At which biaxial strain in the (0001) plane does the volume per atom of RbC8 (P6/mmm) come to 13.803 Å³, to within 0.020 Å³? This is answered here by PBE calculations using VASP 6.6.1. No settings other than -1, 0, +1 and +2 % are available for runs.

At +2 %, a value of 14.096 Å³ is obtained. The current value being too high, the next setting is taken on the side indicated by the fact that stretching a crystal usually gives it more volume. At +1 %, 14.007 Å³ is found.

On a straight line through the last two results the target lies near -1.3 %. This is approximated by -1 %, which gives 13.792 Å³. The target of 13.803 Å³ is thus reached within the tolerance, and the search ends here.